### Selection among crystals that contain oxygen by minimum direct gap

From a set of 14 crystals that contain oxygen, a crystal with a minimum direct gap of 3.247 eV is sought, with a tolerance of 0.200 eV. The minimum direct gap is computed for one candidate at a time using DD-r2SCANH in VASP. The geometries were taken from an earlier relaxation carried out with HSE06.

Each candidate is listed below together with its mean atomic mass, which is already known.

| candidate | structure | mean atomic mass (u) |
|---|---|---|
| BaSrScNbO6 | R3 | 46 |
| TeO2 | P4_12_12 | 53 |
| AlAgO2 | R-3m | 42 |
| SbNO | I2_12_12_1 | 51 |
| Ge2Bi2O7 | Fd-3m | 61 |
| SiO2 | P3_221 | 20 |
| BaTaNO2 | P4mm | 73 |
| CaSiO3 | cubic perovskite | 23 |
| SrZnO2 | R-3m | 46 |
| ZrHf2TiO8 | C2/m | 52 |
| ZrO2 | fluorite | 41 |
| SrCaSn2O6 | P4/mmm | 46 |
| MgSiO3 | Cmcm | 20 |
| ZnO | wurtzite | 41 |

The selection of candidates is guided by earlier results for crystals that contain oxygen, in which a higher mean atomic mass mostly goes with a smaller minimum direct gap.

BaSrScNbO6 is taken as the first candidate. The calculated minimum direct gap is 5.080 eV.

This is too high, so a crystal with a higher mean atomic mass is chosen next: TeO2, with a mean atomic mass of 53 u. It gives 4.798 eV.

The target has been exceeded, which calls for a higher mean atomic mass. The next candidate is Ge2Bi2O7, with 61 u, and the result is 4.902 eV.

The result for Ge2Bi2O7 moved away from the target, contrary to the rule of thumb, which shows that the mean atomic mass is not the only factor. The search continues. Since the result exceeds the target, the next candidate should have a higher mean atomic mass. BaTaNO2, at 73 u, is selected and yields 3.176 eV.

The value agrees with the target of 3.247 eV within the tolerance, so this crystal is the one being looked for.